For CsAu (CsCl type), we search for the strain along [110] under uniaxial stress that gives a transverse strain of −0.368 %, with a tolerance of 0.040 %. The calculations use PBE in CP2K 2026.2. Calculations are limited to this set: -2, -1, +1 and +2 %.

The first run, at −1 %, gives 0.252 %. It helps to remember that a crystal that is stretched in one direction usually shrinks across it. Our value is too high, so +2 % is the next setting on the right side, and it gives −0.447 %. The target lies between the results at −1 % and +2 %, so we try +1 %, which lies in between. It gives −0.233 %. The search ends without a match. The results for +1 % and +2 %, which sit next to each other, bracket the target of −0.368 %, yet both miss it by more than the tolerance. +2 % is closer, at −0.447 %, and a linear estimate puts the target at about +1.6 %.

To keep track of what was done, the runs are summarised here in the order they were made.

| strain (%) | transverse strain (%) |
|---|---|
| −1 | 0.252 |
| 2 | −0.447 |
| 1 | −0.233 |